### GaAgHg2Se4 (I-42m): share of Se replaced by S for a specified volume per atom

Goal: a volume per atom of 25.89 Å³ for GaAgHg2Se4 (I-42m), within 0.20 Å³, set by share of Se replaced by S. All runs are PET-OMat-S calculations in UPET. The available settings are limited to 0, 25, 50, 75 and 100 %. No other values can be run.

At 50 %, the result is 26.31 Å³. The value is above target. To find the direction, the next run is at 25 %: 27.25 Å³. Wrong direction. A run at 75 %, on the other side, gives 25.37 Å³. Look at 50 % and 75 %. No other setting lies between them. The target of 25.89 Å³ falls between their results. But both results miss the tolerance. So the search ends with 50 % as the closest, at 26.31 Å³. Drawing a straight line between the two results gives about 61 %.